Point defects in crystals that contain aluminium: finding a crystal by its maximum gap near the Fermi level

Among 15 point defects in crystals that contain aluminium, find one with a maximum gap near the Fermi level of 0.42 eV to within 0.10 eV. Each candidate needs its own PBE calculation in VASP 6.6.1.

The table shows the distance to the site's neighbours for every candidate, taken from earlier calculations.

| candidate | crystal structure | defect | mean distance to neighbours (Å) |
|---|---|---|---|
| Sc3Al2N5 | R-3m | 20% O | 2.2509 |
| AlInSbAs | R3m | Pb-doped, cell of 28 atoms | 2.8713 |
| Al3InSb2AsP | Pmm2 | S-doped, cell of 32 atoms | 2.5475 |
| Sc2AlGaO6 | R3 | Ge-doped, cell of 40 atoms | 2.0991 |
| Al3GaInN5 | R3m | Hg-doped, cell of 40 atoms | 2.2327 |
| La2AlGaO6 | R-3 | Ca-doped, cell of 30 atoms | 2.3918 |
| Sc2AlInN4 | C2/m | Ga-doped, cell of 32 atoms | 2.2161 |
| Mg2NbAlO6 | R3 | Fe-doped, cell of 40 atoms | 2.1407 |
| GaAlSb2 | R3m | Se-doped, cell of 28 atoms | 2.6500 |
| GaAlN2 | P-4m2 | O-doped, cell of 32 atoms | 2.0151 |
| LaYAl2O6 | R32 | Ti-doped, cell of 40 atoms | 2.0601 |
| Al3Ga2SbAs4 | R3m | Zn-doped, cell of 30 atoms | 2.4915 |
| AlIn2AsP2 | P3m1 | Se-doped, cell of 24 atoms | 2.7071 |
| ScAl2BiO6 | R3 | Ge-doped, cell of 40 atoms | 2.1788 |
| Al3Ga2InN6 | P3m1 | Sn-doped, cell of 36 atoms | 2.1103 |

For point defects in crystals that contain aluminium, earlier results link distance to the site's neighbours and maximum gap near the Fermi level. Where the distance to the site's neighbours is larger, the maximum gap near the Fermi level is mostly smaller. That steers the search.

Se-doped AlIn2AsP2 comes first. Its maximum gap near the Fermi level is 0.25 eV. The result is below the target. We move to Se-doped GaAlSb2, with a smaller distance to the site's neighbours of 2.6500 Å. Its result is 0.22 eV. This goes the wrong way. Se-doped GaAlSb2 breaks the rule of thumb, which shows that the distance to the site's neighbours alone does not decide. The search continues. A smaller distance to the site's neighbours should bring the value up. So we try S-doped Al3InSb2AsP, at 2.5475 Å. The result is 0.29 eV. A straight line through the last two results puts the target at a distance to the site's neighbours of about 2.3571 Å. Of the candidates left, Ca-doped La2AlGaO6 comes nearest, at 2.3918 Å, and it gave 4.48 eV. Drawing a straight line through the last two results suggests a distance to the site's neighbours of about 2.5427 Å. Next is Zn-doped Al3Ga2SbAs4, which comes nearest with 2.4915 Å. It returns 0.37 eV. This crystal meets the target of 0.42 eV. The search is complete.